We looked for a crystal among 10 crystals that contain nitrogen whose minimum direct gap is 2.70 eV, within 0.10 eV, calculating one candidate at a time using HSE06@PBE in GPAW 26.7.0. The crystal structures were relaxed beforehand with PBEsol, a different method from the one used for the values here.

The candidates are listed below together with their mean atomic mass, which was already available.

```
candidate   structure  mean atomic mass (u)
GeSn5N8         F-43m                 55.59
Li4NCl           R-3m                 12.87
GaAlN2           R-3m                 31.18
InAlN2            R3m                 42.45
Li16Ta2N8O        R-3                 22.26
YGaInN3          Imm2                 52.58
YGa3In2N6        P3m1                 50.98
SiGeN2O            Cm                 28.95
Si3Sn3N8          P-6                 39.46
SrTaNO2        I4/mcm                 62.91
```

Earlier results for crystals that contain nitrogen show that those with a higher mean atomic mass mostly have a smaller minimum direct gap. This guides the choice of the next candidate.

Starting with Li4NCl, the calculated minimum direct gap is 3.09 eV. Since the value is too high, the next candidate should have a higher mean atomic mass. That is Li16Ta2N8O, at 22.26 u, and it yields 4.64 eV. Contrary to the rule of thumb, Li16Ta2N8O took the value further from the target. The mean atomic mass is evidently not the only factor, so the search carries on. Since the value is too high, the next candidate should have a higher mean atomic mass. That is InAlN2, at 42.45 u, and it yields 1.91 eV. The last two results, joined by a straight line, suggest a mean atomic mass of about 36.61 u. The nearest candidate still available is Si3Sn3N8 at 39.46 u. It gives 2.75 eV. That matches the target of 2.70 eV, and the search ends with this crystal.